### Target lattice parameter a of PtTe2 (CdI2 type): scan in pressure

At which pressure does PtTe2 (CdI2 type) reach a lattice parameter a of 4.028 Å, within 0.003 Å? This is determined by calculations with LDA in Quantum ESPRESSO. No runs are provided outside the set 0, 1.5, 3 and 4.5 GPa.

Starting value: 4.037 Å at 0 GPa. Value so far: too high. Physically, pressure usually shortens the lattice parameters. The search therefore moves to 1.5 GPa, with the result 4.022 Å. Result: no setting within the tolerance. Neighbouring settings 0 GPa and 1.5 GPa give values on either side of 4.028 Å. The nearer one is 1.5 GPa, at 4.022 Å. Interpolating linearly, 4.028 Å would be reached at about 0.9 GPa.